Finding the thickness of a film with (100) faces that gives Co2C (Pnnm) its target density of states near the Fermi level

At which thickness of a film with (100) faces does the density of states near the Fermi level of Co2C (Pnnm) hit 1.009 states/eV per atom, within 0.010 states/eV per atom? We find out by running WC calculations in SIESTA. The geometries were taken as relaxed with PBEsol, a different method from the one used for these results. The choice is restricted to the settings we can actually run, which are 4.3, 6.5, 8.6 and 10.8 Å.

We start at 8.6 Å and get 0.963 states/eV per atom. Since the result is too low and a single run gives no direction, we add a run at 10.8 Å, which gives 0.940 states/eV per atom.

That moved away from the target, so we switch to the other side and try 6.5 Å. Result: 1.008 states/eV per atom. That result is within the tolerance, which wraps up the search after three runs.